Goal: find the pressure that gives TiC (rock salt) a volume per atom of 9.84 Å³, to within 0.02 Å³. Each run is a PBE calculation in the unnamed plane-wave code. We can only run the calculations at 0, 0.9, 2.1 and 9 GPa.

Starting at 0 GPa yields 10.17 Å³. The current value is too high, and pressure lowers the volume per atom. We therefore try 0.9 GPa and get 10.13 Å³.

A linear estimate from the last two runs points to about 7.43 GPa. We run the nearest setting, 9 GPa, and get 9.83 Å³. The result meets the tolerance. We stop here.